## Share of S replaced by Te as a handle on the volume per atom of Mg2ZnHgS4 (I-42m)

So, for Mg2ZnHgS4 (I-42m), we're looking for the share of S replaced by Te where the volume per atom comes out at 24.12 Å³, within 0.50 Å³. Each run is a PBEsol calculation in the unnamed code. Here the choice is fixed in advance: a run is possible at 0, 25, 50, 75 and 100 % and at no other setting.

The first run, at 75 %, gives 29.35 Å³. That's too high, and from one run we can't tell which way to move, so the next run is at 50 %. It gives 26.86 Å³.

A straight line through the last two runs hits the target at about 22 %. The nearest available setting is 25 %, and there we get 24.43 Å³. Here the result is inside the tolerance, and the search is done after three runs.